Among 12 crystals that contain tin, one with a longitudinal speed of sound of 5.5 km/s, to within 0.2 km/s, is sought. Each candidate is calculated in turn with PET-OMat-S in UPET. For each candidate, the mean atomic mass is known in advance:

| candidate | structure | mean atomic mass (u) |
|---|---|---|
| Si2Sn | I4_1/amd | 58.3 |
| CsSnI2Br | P4/mmm | 117.1 |
| BeCu2SnSe4 | Aem2 | 71.3 |
| Hg2GeSnAs4 | I-4 | 111.5 |
| GeSnTeSe | P1 | 99.5 |
| Mg4ZrSi2SnN8 | P1 | 29.7 |
| SnAs | rock salt | 96.8 |
| Zr3Nb3SnSb | R3 | 99.1 |
| Si12SnC3 | P3m1 | 30.7 |
| CoAuSn2 | P-3m1 | 123.3 |
| InPdSn | P3m1 | 113.3 |
| Ge4Sn3S7 | C2/m | 62.2 |

Among crystals that contain tin, a higher mean atomic mass has mostly gone with a lower longitudinal speed of sound in earlier results. The search uses this to pick the next candidate.

1. GeSnTeSe comes first and gives a longitudinal speed of sound of 2.9 km/s.
2. The result falls short of the target. Si2Sn, whose mean atomic mass is lower at 58.3 u, follows and gives 5.5 km/s.

This crystal meets the target of 5.5 km/s, so the search stops here.